The task is to find the strain along [11-20] under uniaxial stress that brings the uniaxial stress of MgZnO2 (P-3m1) to -2.9 GPa, within 0.6 GPa, with PET-MAD-S 1.6 calculations in UPET. No settings other than -2.4, -1.2, +1.2 and +2.4 % were accessible to the calculations.

Starting at +2.4 %, the result is 5.8 GPa.

Since more stretching needs more tensile stress and the present value is too high, +1.2 % is the natural next setting. It yields 3.0 GPa.

A straight line through the last two runs reaches the target at about -1.3 %. The nearest available setting, -1.2 %, gives -3.2 GPa.

This lies within the tolerance, and the search ends after three runs.